The task is to find the pressure at which Ag (bcc) has a density of 10.820 g/cm³, to within 0.040 g/cm³. The calculations use rSCAN in GPAW 26.7.0. Only the settings 0, 2.5, 5, 7.5 and 10 GPa are available for runs.

We start at 0 GPa and obtain 10.289 g/cm³.

It is known that pressure raises the density. The value so far is too low, so the next run uses 5 GPa, with a result of 10.744 g/cm³.

Still on the same side of the target, we go on to 10 GPa. This gives 11.129 g/cm³.

We now know the answer lies between 5 GPa and 10 GPa. At 7.5 GPa the result is 10.943 g/cm³.

Both neighbouring settings, 5 GPa and 7.5 GPa, miss the tolerance, although the target of 10.820 g/cm³ lies between their results. The search therefore reports 5 GPa as the closest, with 10.744 g/cm³. Interpolating linearly between the two results gives an estimate of about 6.0 GPa.